Using VASP with r2SCAN, runs for AlGaIn2Sb2As2 (Cm) at different values of strain along [001] under uniaxial stress are made until the uniaxial stress comes within 0.100 GPa of 0.598 GPa. We can run at -1.6, -0.8, +0.8 and +1.6 %, with nothing in between.

First run at -1.6 %: -1.273 GPa.

Result too low at this point. It is known that more stretching needs more tensile stress. Following that, +0.8 % was tried and gave 0.640 GPa.

Close enough to 0.598 GPa. Done after two runs.

An exact 0.598 GPa would lie at roughly +0.747 %, by interpolation between the runs.